# The pressure at which MgO (rock salt) reaches a target mean nearest-neighbour distance

The task is to set the pressure so that the mean nearest-neighbour distance of MgO (rock salt) is 2.054 Å, give or take 0.003 Å. We use rigid-ion Morse calculations in LAMMPS. Only the following settings are possible for the runs: 0, 5, 10 and 20 GPa.

We start at 0 GPa. The result is 2.120 Å. The result was too high, so the setting had to change. From physics, pressure usually brings the atoms closer together. This points to 5 GPa, which gave 2.101 Å. A straight line through the last two runs reaches the target at about 17.4 GPa. The nearest setting we can use is 20 GPa. It gives 2.055 Å. This result is within the tolerance. The search took three runs in total.